Target: a density of 5.539 g/cm³ (within 0.200 g/cm³) among 13 crystals of space group Pm. Candidates are calculated one at a time with PBE using GPAW 26.7.0.

The mean atomic mass is already known for each candidate:

| candidate | mean atomic mass (u) |
|---|---|
| GaFe3Mo3Ge | 74.72 |
| AlIn3As3P | 78.40 |
| Al3BAs4 | 48.93 |
| Ag2PdSn | 110.22 |
| AlGaIn2Sb4 | 101.67 |
| ZrSi7C8 | 23.99 |
| Cd2Pb2Se3S | 113.52 |
| CoNiPd2Si2Ge2 | 66.49 |
| Ti2Al2Cu3Ag | 56.03 |
| Ga2Au2SeS3 | 88.57 |
| Ni2SiGe | 54.53 |
| ScAl2BN4 | 20.72 |
| Si2GeSnO8 | 31.29 |

Among crystals of space group Pm, a higher mean atomic mass has mostly gone with a higher density in earlier results. The choice of the next candidate relies on this, within crystals of space group Pm only.

1. A first calculation for Cd2Pb2Se3S yields 7.288 g/cm³.
2. Too high: the search moves to a lower mean atomic mass, choosing Ga2Au2SeS3 (88.57 u). The result is 7.564 g/cm³.
3. Ga2Au2SeS3 goes against the expected trend and lands further from the target. The mean atomic mass alone does not decide, and the search goes on. The next candidate, Ti2Al2Cu3Ag, has a lower mean atomic mass of 56.03 u and gives 6.258 g/cm³.
4. The last two results, joined by a straight line, point to a mean atomic mass of about 38.12 u. Of the remaining crystals, Si2GeSnO8 (31.29 u) is nearest, with 5.433 g/cm³.

The search stops here, since this crystal meets the target. Total: four runs.